KCaZrTaO6 (F-43m) and pressure: a step-by-step search for a wanted volume per atom

Suppose we want the volume per atom of KCaZrTaO6 (F-43m) to be 13.07 Å³, within 0.03 Å³. At which pressure does this happen? We find out through calculations with PBEsol, run in GPAW 26.7.0. Only 0, 2, 4, 6 and 8 GPa are available as settings for the runs, and any answer must be chosen from among them.

Our first calculation, at 0 GPa, yields 13.24 Å³.

With a value that is too high, we can use what physics tells us to pick the next setting. In this case pressure lowers the volume per atom, which points toward 2 GPa, and that setting gives 13.09 Å³.

That result is close enough to the target, 13.07 Å³, and the search ends after two runs.